### Fermi velocity of ScGe (Cmcm) as a function of biaxial strain in the (100) plane

The biaxial strain in the (100) plane at which the Fermi velocity of ScGe (Cmcm) reaches 4.46 ×10⁵ m/s, within 0.01 ×10⁵ m/s, is sought by calculations with PBEsol in GPAW. No settings other than -1, -0.5, 0, +0.5 and +1 % can be used for runs.

The first run, at 0 %, gives 4.43 ×10⁵ m/s.

The value lies below the target. To establish the direction, a further run is made at -1 %, which gives 4.48 ×10⁵ m/s.

By linear estimate, the target should be reached at about -0.60 %. The next run is therefore made at -0.5 %, which gives 4.46 ×10⁵ m/s.

The tolerance is met, and the search is concluded after three runs.